Determination of the strain along [001] under uniaxial stress at which Hf4CN3 (Pmmm) attains a given density

At what strain along [001] under uniaxial stress does the density of Hf4CN3 (Pmmm) come to 13.506 g/cm³? A result within 0.020 g/cm³ is accepted, and each run is made with PBE in VASP. It is assumed that runs are possible at -2.4, -1.2, 0, +1.2 and +2.4 % and at no other settings.

A starting value of 13.246 g/cm³ is obtained at +2.4 %.

The next setting is fixed by the observation that stretching a crystal usually lowers its density. As the present value is too low, the run is made at 0 %. It gives 13.410 g/cm³.

The linear estimate from the last two runs is about -1.4 %. Since -1.2 % is the nearest available setting, it is chosen, and it gives 13.494 g/cm³.

This is within the tolerance, and the search is ended.